The question is which of 9 crystals that contain potassium reaches a bulk modulus of 17.41 GPa, with a tolerance of 0.40 GPa. Candidates are calculated individually with PBE in VASP.

For each candidate, the mean nearest-neighbour distance from earlier calculations is given below.

```
candidate	structure	mean nearest-neighbour distance (Å)
KNbO3	Amm2	2.08
K2AgBi	Cmcm	3.24
CsK3Ag2Bi2	Pm	3.28
CsRbK2I2Br2	I-4m2	3.50
KSrCl3	P4/mbm	2.97
K3TlCl4	Pm-3m	3.21
KNaHI	P4mm	2.66
K3P	P6_3/mmc	3.32
K2InTl	F-43m	3.55
```

The candidates are crystals that contain potassium. For such crystals that contain potassium, earlier results link a larger mean nearest-neighbour distance with a lower bulk modulus in most cases. The choice relies on this link.

For the first candidate, K3P, the bulk modulus comes out as 14.12 GPa. The value falls short of the target, so the search moves to a smaller mean nearest-neighbour distance. CsK3Ag2Bi2, at 3.28 Å, gives 14.05 GPa. The value for CsK3Ag2Bi2 went the wrong way, which shows that mean nearest-neighbour distance does not fully determine the result. The search continues. To bring the value up, K2AgBi is calculated next, with a smaller mean nearest-neighbour distance of 3.24 Å. It yields 15.64 GPa. The result is too low, so the next candidate has a smaller mean nearest-neighbour distance: K3TlCl4, at 3.21 Å. It gives 17.13 GPa. The value falls inside the tolerance. This is the crystal the search was for.